### A search over the biaxial strain in the (001) plane for a desired band gap in Hf2SiSnO8 (I-4m2)

The aim is to determine the biaxial strain in the (001) plane at which the band gap of Hf2SiSnO8 (I-4m2) reaches 3.403 eV to within 0.010 eV. The question is addressed through calculations with PBEsol in GPAW 26.7.0. Runs were possible at 0, +1, +2 and +3 % only, and the discussion below is confined to these settings.

The search begins at 0 %, where the result is 3.518 eV.

The value obtained at the extreme setting used first is too high. This leaves only the settings on one side to be examined, beginning with +1 %, for which the calculation gives 3.475 eV.

From the last two runs, a linear estimate gives about +2.7 %. Of the available settings, +3 % lies closest, and it yields 3.366 eV.

The straight line defined by the last two results crosses the target at roughly +2.3 %. The run at +2 %, the nearest setting, gives 3.424 eV.

The search ends without a setting that meets the tolerance. The settings +2 % and +3 % are adjacent, and their results enclose the target of 3.403 eV, but both lie outside the permitted deviation. The closest result is that of +2 %, namely 3.424 eV. Interpolating linearly between the two gives an estimate of about +2.4 %.